Here we look for a share of O replaced by S that brings the lattice parameter a of ZnO (wurtzite) to 3.673 Å. The tolerance is 0.030 Å. The runs use HSE06 in the unnamed plane-wave code. Keep the available settings in mind. They are 0, 12.5, 50, 75 and 100 %, and nothing in between.

The first try is at 50 %, and it gives 3.535 Å.

We are below the target, but one run gives no direction. The second run, at 75 %, gives 3.683 Å.

That falls within the tolerance. We are done after two runs.

If we interpolate between the runs, the value hits exactly 3.673 Å at about 73.3 %.